### Which of the films with (100) faces has the wanted minimum direct gap?

We search 10 films with (100) faces for a minimum direct gap of 2.50 eV, within 0.09 eV, using PBE calculations in SIESTA 5.4.2, one candidate after another.

Known from earlier calculations, the mean nearest-neighbour distance of each candidate is given in the following table.

| candidate | crystal structure | film | mean nearest-neighbour distance (Å) |
|---|---|---|---|
| La2Si3N4O3(100) | P-42_1m | 3.9 Å | 1.82 |
| AlGaO3(100) | C2/m | 17.7 Å | 1.83 |
| Cd4HgS5(100) | I-4m2 | 8.4 Å | 2.52 |
| HfTiO4(100) | Pmn2_1 | 3.9 Å | 1.85 |
| MgZn2O3(100) | C2 | 4.8 Å | 1.93 |
| Al2GaAs3(100) | I-4m2 | 8.0 Å | 2.48 |
| BaTa2O6(100) | Pbam | 6.1 Å | 2.00 |
| ZrO2(100) | P4_2/nmc | 5.4 Å | 2.07 |
| HfO2(100) | P4_2/nmc | 7.1 Å | 2.02 |
| AlGa2Sb2As(100) | Imm2 | 8.6 Å | 2.60 |

In earlier results for films with (100) faces, crystals with a larger mean nearest-neighbour distance mostly show a smaller minimum direct gap. That is the rule used here to select candidates.

The search begins with HfO2(100), whose minimum direct gap is 3.84 eV.

Since the result is too high, we pick a crystal with a larger mean nearest-neighbour distance, namely Al2GaAs3(100) (2.48 Å), and get 1.63 eV.

Since the result is too low, we pick a crystal with a smaller mean nearest-neighbour distance, namely ZrO2(100) (2.07 Å), and get 2.54 eV.

That is within the tolerance, so this crystal is the answer, found after three runs.